### Target density of Ag3Sn (Pmmn): scan over biaxial strain in the (010) plane

Calculations with PBEsol in VASP 6.6.1 were run for Ag3Sn (Pmmn) to find the biaxial strain in the (010) plane giving a density of 9.591 g/cm³, within 0.030 g/cm³. Runs were limited to 0, +1.5, +3 and +4.5 %, and the answer was sought among these settings only.

A first run was made at 0 %. It gave 10.112 g/cm³. The next setting followed from physics: stretching a crystal usually lowers its density. As the value was too high, we ran +1.5 %, which gave 9.950 g/cm³.

Drawing a straight line through the last two results gave about +4.8 % for the target. The run at +4.5 %, the nearest possible setting, gave 9.611 g/cm³. This was within the tolerance, and the search ended there.